The objective is a density of 3.99 g/cm³ for CaCuP (P6_3/mmc), to within 0.01 g/cm³, by adjusting the biaxial strain in the (0001) plane. Each run is a PET-MAD-S 1.6 calculation in UPET. Only the following settings can be evaluated: -1.5, -0.75, 0, +0.75 and +1.5 %.

An initial run is made at -1.5 % and gives 4.15 g/cm³. At this stage the result is too high. It is known that stretching a crystal usually lowers its density. The search therefore moves to -0.75 %, where the value is 4.11 g/cm³. From a straight line through the previous two points, the target should be reached at roughly +1.50 %. The next run, at +1.5 %, gives 3.99 g/cm³. This is within the tolerance of the target, and the search ends.

The runs described above are listed below in the order in which they were made.

```
strain (%)  density (g/cm³)
-1.5                   4.15
-0.75                  4.11
1.5                    3.99
```